# Density of SiGe (zinc blende) as a function of biaxial strain in the (110) plane

The biaxial strain in the (110) plane at which the density of SiGe (zinc blende) comes to 3.64 g/cm³, within 0.01 g/cm³, is sought. Calculations were performed with PBE in GPAW. No settings other than -1.2, 0, +1.2 and +2.4 % were considered in the calculations.

The search is started at 0 %, where 3.78 g/cm³ is obtained. The next run used +1.2 %, which gave 3.71 g/cm³. This setting was chosen on the side indicated by physics, since stretching a crystal usually lowers its density and the preceding value was too high. The last two runs, joined by a straight line, place the target at about +2.4 %. At +2.4 %, the nearest setting available, 3.64 g/cm³ is obtained. The deviation from the target is within the tolerance. The search was therefore closed.